Let us find the strain along [001] under uniaxial stress at which HfSnO4 (Cmmm) reaches a band gap of 2.184 eV, to within 0.010 eV. We try settings one at a time, calculating each with VASP at the PBEsol level. For this exercise, a calculation can be done at -2.4, -1.2, 0, +1.2 and +2.4 %, but not in between or beyond these values.

Run one is at 0 % and yields 2.291 eV.

The value is above the target, but a single run does not show the direction. A second run at −1.2 % gives 2.340 eV.

From the last two results, a straight line suggests about +2.6 %. So we try +2.4 %, the nearest available setting. The result is 2.182 eV.

This is within the tolerance, so the search ends here.